# Searching crystals that contain lithium for a given volume per atom

The aim is to find, among 11 crystals that contain lithium, a crystal with a volume per atom of 10.921 Å³ within 0.400 Å³. Candidates are calculated one after another with PBE in VASP 6.6.1. The known values of the mean atomic mass for all candidates are as follows.

```
candidate	structure	mean atomic mass (u)
Li2Ni3Si	P4_332	36.34
LiNiAsO4	I-4	29.22
NaLiMgC2O6	R3	15.84
LiCrF4	I4_1/amd	22.49
CaLi2Ag3	P-3m1	62.93
LiZn3B	P6/mmm	42.78
Li2ZnCdP2	P-4m2	42.27
Li5In3O4	Pm	36.93
Cs2LiSbBr6	Amm2	87.39
LiGa6Pd	P4/mmm	66.46
Li2CdSn	Heusler	61.25
```

For crystals that contain lithium, earlier results suggest that the mean atomic mass and the volume per atom tend to rise together. Candidates with a higher mean atomic mass are therefore expected to have a larger volume per atom.

First in line is Li2ZnCdP2, with a calculated value of 17.488 Å³.

Since the value is too high, we turn to LiCrF4, with a lower mean atomic mass of 22.49 u. The result is 11.191 Å³.

That matches the target of 10.921 Å³, so this is the crystal that was sought.